### The pressure required for a given mean nearest-neighbour distance of Sn3Bi2 (Pn-3m)

For Sn3Bi2 (Pn-3m), the pressure is sought at which the mean nearest-neighbour distance equals 3.1149 Å, within 0.0030 Å. Calculations with PBEsol, carried out in Quantum ESPRESSO 7.5, provide the answer. The available settings are restricted to 0, 0.5, 1 and 2 GPa, and no intermediate values can be computed.

Starting at 0 GPa, one obtains 3.1199 Å. The value obtained so far is too high. Since pressure usually brings the atoms closer together, the next run is made at 1 GPa, which gives 3.0942 Å.

The runs at 0 GPa and 1 GPa enclose the target. At 0.5 GPa, lying between these settings, the value is 3.1065 Å. The target of 3.1149 Å lies between the results for the neighbouring settings 0 GPa and 0.5 GPa, but neither result is within the tolerance. The closer of the two is 0 GPa, with 3.1199 Å. A straight line between the two results reaches the target at about 0.19 GPa.